# Searching among crystals that contain nitrogen for a given effective electron mass

Which of 10 crystals that contain nitrogen has an effective electron mass of 0.508 mₑ, within 0.010 mₑ? To find out, the effective electron mass is calculated with PBEsol in PySCF for one candidate at a time. The structures used here are those obtained from a preceding relaxation with PBE.

As a starting point, the minimum direct gap of each candidate is taken from earlier calculations and shown in the table.

```json
[
  {"candidate": "Hf3Si3N8 (P-6)", "minimum direct gap (eV)": 2.3},
  {"candidate": "ScInN2 (P3m1)", "minimum direct gap (eV)": 1.3},
  {"candidate": "InP2N3 (Cm)", "minimum direct gap (eV)": 0.5},
  {"candidate": "Zr3Si3N8 (P-6)", "minimum direct gap (eV)": 2.0},
  {"candidate": "GaN (wurtzite)", "minimum direct gap (eV)": 1.6},
  {"candidate": "YScInN3 (P3m1)", "minimum direct gap (eV)": 2.0},
  {"candidate": "BN (wurtzite)", "minimum direct gap (eV)": 8.1},
  {"candidate": "Sc2Al3In3N8 (Cmm2)", "minimum direct gap (eV)": 1.5},
  {"candidate": "ZnSiN2 (P3m1)", "minimum direct gap (eV)": 0.8},
  {"candidate": "B4PN3 (P-43m)", "minimum direct gap (eV)": 1.6}
]
```

Previous results for crystals that contain nitrogen indicate that a larger minimum direct gap mostly comes with a larger effective electron mass. Candidates are chosen with this in mind.

The search starts with YScInN3. Its effective electron mass is 0.460 mₑ. Being too low, the value points to a larger minimum direct gap. Accordingly, Hf3Si3N8 (2.3 eV) is calculated next, giving 0.509 mₑ. That matches the target of 0.508 mₑ within the tolerance, so this is the crystal that was looked for.